## Effective hole mass of In2CdSe4 (I-4) as a function of share of Se replaced by S

The aim is to find the share of Se replaced by S at which the effective hole mass of In2CdSe4 (I-4) equals 0.248 mₑ to within 0.004 mₑ. Calculations were performed with PBEsol in SIESTA. The computed settings are restricted to 0, 25, 50, 75 and 100 %.

At 75 %, the first calculation yields 0.318 mₑ.

As the value is above the target and its dependence on the setting is not yet known, a further run was made at 50 %, yielding 0.249 mₑ. This value lies within the tolerance of the target, and the search stops here.